This search determined the biaxial strain in the (010) plane at which the mean nearest-neighbour distance of BaSrHN (Cm) equalled 2.6526 Å within 0.0020 Å, using r2SCAN in VASP. The runs were restricted to the following settings: -2, -1, 0, +1 and +2 %.

The first run, at 0 %, gave 2.6408 Å. The value so far was too low. Since stretching a crystal usually moves its atoms apart, the next run used +2 %, which gave 2.6618 Å. A linear estimate from the last two runs gave about +1.1 %, and the calculation was therefore made at +1 %, the nearest setting, yielding 2.6521 Å. With this value inside the tolerance, the search was complete after three runs.

All runs were recorded in the table below, in the order in which they were carried out.

```
strain (%)  mean nearest-neighbour distance (Å)
0                                        2.6408
2                                        2.6618
1                                        2.6521
```